**Tuning the volume per atom of MgZnIN (R3m) by pressure**

Goal: find the pressure that brings the volume per atom of MgZnIN (R3m) to 16.290 Å³, give or take 0.100 Å³. Method: r2SCAN+SOC, code: the unnamed code. Runs are possible only at 0, 4, 8, 12 and 16 GPa.

We start at 0 GPa and get 17.127 Å³. The value so far is too high. Since pressure lowers the volume per atom, the next setting to try is 4 GPa, which gives 16.249 Å³. That is close enough to 16.290 Å³ to count, so the search ends after two runs.